## Memo: strain along [100] under uniaxial stress needed to reach a target minimum direct gap for ThGeO4 (I4_1/amd)

The task is to locate the strain along [100] under uniaxial stress at which ThGeO4 (I4_1/amd) reaches a minimum direct gap of 4.797 eV, with a tolerance of 0.006 eV. Calculations were done with r2SCAN in the unnamed plane-wave code. Runs are available only at -3, -2, -1 and 0 %.

First, at -1 %: 4.838 eV. Since the value is too high and the direction is not yet known, a second run was made at 0 %. It gives 4.871 eV.

From the last two points, a linear estimate places the target at about -2.2 %. The run at -2 %, the closest setting, returns 4.799 eV. This lies within tolerance of the target of 4.797 eV, and the search ends after three runs.

Below is the complete list of runs, kept in the order they were performed.

| strain (%) | minimum direct gap (eV) |
|---|---|
| -1 | 4.838 |
| 0 | 4.871 |
| -2 | 4.799 |